Which of 11 films that contain beryllium has a band gap of 5.67 eV, within 0.10 eV? The band gap is calculated with PBEsol in Quantum ESPRESSO, one candidate at a time.

Earlier calculations supply the following values of mean nearest-neighbour distance:

\begin{tabular}{lrrr}
\hline
candidate & crystal structure & film & mean nearest-neighbour distance (Å) \\
\hline
Zn2BeS3(11-20) & P3m1 & 5.5 Å & 2.1542 \\
ZnBe3Se2S2(11-20) & R3m & 3.6 Å & 2.0845 \\
BeO(10-10) & wurtzite & 9.3 Å & 1.5865 \\
Be2Cd3TeS4(100) & I-4m2 & 3.9 Å & 2.2205 \\
BeNi(110) & – & 11 Å, Be at the surface & 2.2158 \\
BeCdSeS(11-20) & R3m & 5.8 Å & 2.1796 \\
Zn3BeSeS3(11-20) & R3m & 7.5 Å & 2.2052 \\
ZrBeB(11-20) & P-6m2 & 8.5 Å & 2.0818 \\
ZnBe2Ni3(110) & – & 11 Å, Zn at the surface & 2.2308 \\
ZnBeO2(110) & I-42d & 6.0 Å & 1.6616 \\
MnBe2Co(110) & Heusler & 7.4 Å & 2.2678 \\
\hline
\end{tabular}

For films that contain beryllium, earlier results link a larger mean nearest-neighbour distance to lower values of band gap in most cases, which guides the choice of candidate.

For BeNi(110), the first candidate, the band gap is 0.00 eV.

Too low. Moving to a smaller mean nearest-neighbour distance, the next candidate is BeO(10-10) (1.5865 Å), which yields 5.72 eV.

This crystal is the one looked for, found after two runs.